# Finding the pressure at which InAuSeS (R3m) reaches a given lattice parameter a

The question was which pressure gave InAuSeS (R3m) a lattice parameter a of 3.9128 Å, within 0.0050 Å. It was answered with calculations using PET-MAD-S 1.6 in UPET. The workflow allowed runs at 0, 2, 4 and 6 GPa and at no other settings.

Starting at 0 GPa, the calculated value was 3.9227 Å.

The current value was too high, and pressure usually shortens the lattice parameters. Accordingly, 2 GPa was chosen as the next setting. Its run gave 3.8974 Å. No setting satisfied the tolerance. The results for the neighbouring settings 0 GPa and 2 GPa enclosed the target of 3.9128 Å, and the closer one was for 0 GPa, at 3.9227 Å. A straight line through both results crossed the target at about 0.8 GPa.